Using r2SCAN in VASP 6.6.1, we calculate the elastic constant C44 of 12 crystals of space group P-3m1 one by one until one reaches 48.11 GPa, within 2.00 GPa. The table below lists the mean nearest-neighbour distance of each candidate, taken from earlier calculations.

| candidate | mean nearest-neighbour distance (Å) |
|---|---|
| MgCdTe2 | 3.002 |
| Mg3Sb2 | 2.879 |
| BaMg2Bi2 | 3.078 |
| SrMg2P2 | 2.704 |
| SrCd2Bi2 | 3.070 |
| AlGa2N3 | 2.071 |
| MgCdSe2 | 2.788 |
| Mg3As2 | 2.661 |
| CaCd2P2 | 2.696 |
| Bi2O3 | 2.373 |
| Mg3Bi2 | 2.952 |
| KTlI2 | 3.544 |

To choose among the candidates, we use what earlier results for crystals of space group P-3m1 show: a larger mean nearest-neighbour distance mostly comes with a lower elastic constant C44.

1. First calculated is BaMg2Bi2, and the result is 26.68 GPa.
2. Since the result lies below the target, we turn to a crystal with a smaller mean nearest-neighbour distance. This is Mg3Bi2, at 2.952 Å, and it gives 14.14 GPa.
3. This is a step in the wrong direction. For Mg3Bi2 the mean nearest-neighbour distance did not predict the result well, which shows that other factors matter too. The search goes on. Since the result lies below the target, we turn to a crystal with a smaller mean nearest-neighbour distance. This is Mg3As2, at 2.661 Å, and it gives 26.90 GPa.
4. A linear estimate from the last two results places the target near a mean nearest-neighbour distance of 2.177 Å. The closest remaining candidate is AlGa2N3, at 2.071 Å. It gives 152.40 GPa.
5. The value is too high. A larger mean nearest-neighbour distance should help, so Bi2O3 (2.373 Å) is next. Its result is 46.72 GPa.

The search ends with this crystal, after five runs.